The minimum direct gap of SiO2 (P4_12_12) should reach 7.14 eV, within 0.01 eV. The biaxial strain in the (001) plane needed for this is found by HSE03 calculations in the unnamed plane-wave code. The underlying structures come from a prior relaxation with PBEsol. Results can be obtained for -1.5, -0.75, 0, +0.75 and +1.5 %, but not for intermediate or other settings.

Starting at 0 %, the result is 7.10 eV. The result falls short of the target, but one run cannot show the direction. A second run, at −1.5 %, yields 7.18 eV. A straight line through the two latest results meets the target near −0.75 %, so −0.75 % is run next. It gives 7.14 eV. This satisfies the target within tolerance, and the search ends.